# A crystal with the chosen volume per atom among crystals that contain bromine

Goal: a volume per atom of 13.68 Å³, within 0.80 Å³, among 11 crystals that contain bromine. The volume per atom comes from AM05 calculations in SIESTA 5.4.2, one candidate at a time. The mean atomic mass of each candidate is already known and is listed below.

```
candidate                   mean atomic mass (u)
CsCdBr3 (cubic perovskite)                  97.0
Mg2PBr (P-6m2)                              39.9
CuBr (wurtzite)                             71.7
Cs2InAuBr6 (Fm-3m)                         105.7
TlCu2Br3 (Cmcm)                             95.2
La2B4BrClO8 (P1)                            35.3
RbCdBr3 (cubic perovskite)                  87.5
Pb4IBr7 (Cm)                               126.3
Na2BrCl (P4/nmm)                            40.3
ScV2BrN2 (P-6m2)                            42.5
Cu2BrCl (Amm2)                              60.6
```

Among crystals that contain bromine, the mean atomic mass and the volume per atom have mostly risen together in earlier results: where the mean atomic mass is higher, the volume per atom is usually larger. The search uses this as a guide. I start with Cs2InAuBr6, which gives 33.18 Å³. Since the value is too high, a lower mean atomic mass is needed. La2B4BrClO8 has 35.3 u and gives 13.72 Å³. That matches the target of 13.68 Å³, and the search stops after two runs.